**Finding the biaxial strain in the (0001) plane that gives AlGa3O6 (R3) a chosen minimum direct gap**

The minimum direct gap of AlGa3O6 (R3) should come to 5.025 eV, within 0.030 eV. The question is which biaxial strain in the (0001) plane achieves this. Runs with PBE0@PBE in GPAW 26.7.0 are used to find out. The crystal structures were relaxed beforehand with PBE. Only -1, 0, +1 and +2 % can be used. Other settings are not available for runs.

The opening run uses 0 %. It yields 5.542 eV. The value is too high. With only one run, the right direction is unclear. The second run, at +1 %, gives 5.286 eV. The last two runs suggest, on a straight line, a setting of about +2.0 %. The nearest available one is +2 %. At +2 %, the value is 5.015 eV. This lies within the tolerance. The search took three runs.